Which of 10 crystals of space group Cm that contain phosphorus has a formation energy of -0.850 eV/atom, within 0.008 eV/atom? Formation energy is calculated one candidate at a time with PET-MAD-S 1.6 in UPET 0.3.1.

Volume per atom for each candidate, from earlier calculations:

| candidate | volume per atom (Å³) |
|---|---|
| Al4Ga2As3P2N | 19.78 |
| Al3Ga3As4P2 | 22.00 |
| Al5InAs3P3 | 22.53 |
| Al4SbAs2P | 23.83 |
| Ta3NbAs2P2 | 16.57 |
| In2AsP | 27.03 |
| AlGa3As3P | 22.20 |
| Ga2AsP | 21.48 |
| Al3Ga3AsP5 | 20.78 |
| Al2AsP | 21.69 |

Earlier results for crystals of space group Cm that contain phosphorus show that those with a larger volume per atom mostly have a higher formation energy. This guides the choice.

First candidate: In2AsP, formation energy -0.376 eV/atom. To bring the result down, Ta3NbAs2P2 was tried, having a smaller volume per atom of 16.57 Å³. It gives -0.852 eV/atom. That meets the target. The search ends with this crystal after two runs.